**Searching films with (10-10) faces for a set electron affinity**

The task was to find, among 12 films with (10-10) faces, one whose electron affinity was 1.708 eV within 0.100 eV. Candidates were calculated one at a time with PBE+D3(BJ) in CP2K. Each candidate's band gap, taken from earlier calculations, is given in the table.

```
candidate	crystal structure	film	band gap (eV)
ZnO(10-10)	wurtzite	11.2 Å	0.9
Al4SbAs3(10-10)	–	14 Å, Sb at the surface	0.7
SnO2(10-10)	P3_121	7.6 Å	1.1
Al4As3N(10-10)	–	14 Å, N at the surface	1.0
AlAs(10-10)	–	14 Å, As at the surface	1.5
CdSe(10-10)	wurtzite	14.9 Å	1.1
CdS(10-10)	wurtzite	3.6 Å	2.1
LiCl(10-10)	wurtzite	3.4 Å	6.1
Al4As3P(10-10)	–	14 Å, P at the surface	1.6
SiC(10-10)	wurtzite	21.4 Å, H-capped	2.5
Al2GaB3P3N3(10-10)	P31m	4.8 Å	1.6
AlGa2In3As3P3(10-10)	P31m	6.2 Å	0.9
```

Earlier results for films with (10-10) faces showed that those with a larger band gap mostly had a smaller electron affinity, and this guided the choice.

For the first candidate, SnO2(10-10), the electron affinity came out as 5.822 eV.

The value exceeded the target, so we moved to a larger band gap and took LiCl(10-10) (6.1 eV), which gave 1.752 eV.

That matched the target of 1.708 eV, so the search stopped after two runs.